# Matching a wanted energy above the bulk within sheets that contain tellurium

The target is an energy above the bulk of 0.281 J/m², within 0.006 J/m², and the candidates are 10 sheets that contain tellurium. Calculations with LDA in VASP are run for one candidate after another.

Before the search begins, the layer spacing of each candidate is taken from earlier calculations and listed in the table that follows.

\begin{tabular}{lrr}
\hline
candidate & form & layer spacing (Å) \\
\hline
SnSb2Te4 & 2 layers & 13.526 \\
GaTe & 2 layers & 8.201 \\
Ga2TeSe & 2 layers & 8.037 \\
CdSiTe2Se & 2 layers & 10.044 \\
GaIn3Te2Se2 & 2 layers & 8.514 \\
Sb2Te3 & 3 layers & 9.879 \\
Bi2Te2S & 2 layers & 9.715 \\
Bi2Te3 & 3 layers & 10.300 \\
WTeSe & 2 layers & 6.729 \\
HfTeS & 3 layers & 6.202 \\
\hline
\end{tabular}

In earlier results for sheets that contain tellurium, the energy above the bulk mostly rises with the layer spacing, so that a larger layer spacing goes with a higher energy above the bulk. The candidates are chosen accordingly.

For the first candidate, GaIn3Te2Se2, the calculation gives 0.146 J/m².

To bring the value up, the next candidate should have a larger layer spacing. The choice is SnSb2Te4, at 13.526 Å, which gives 0.318 J/m².

The last result exceeds the target, so Bi2Te3 is calculated next, with a smaller layer spacing of 10.300 Å. It gives 0.284 J/m².

This crystal is the one that was looked for, so the search ends here.